Finding the biaxial strain in the (100) plane that gives Cs2PNO6 (Pm) the wanted band gap

We want the biaxial strain in the (100) plane at which Cs2PNO6 (Pm) has a band gap of 2.96 eV, within 0.01 eV. The calculations for this are done with PBEsol in VASP. The available settings are -2, -1, 0, +1 and +2 %, and runs can only be done at these values.

Our first run is at 0 %. It gives 2.98 eV.

We are above the target, and one run is not enough to know the direction. So the next run is at +2 %, and it gives 2.93 eV.

The linear estimate from the last two runs is about +0.8 %. The closest setting we can use is +1 %, which gives 2.96 eV.

This result is within the tolerance, and we are done after three runs.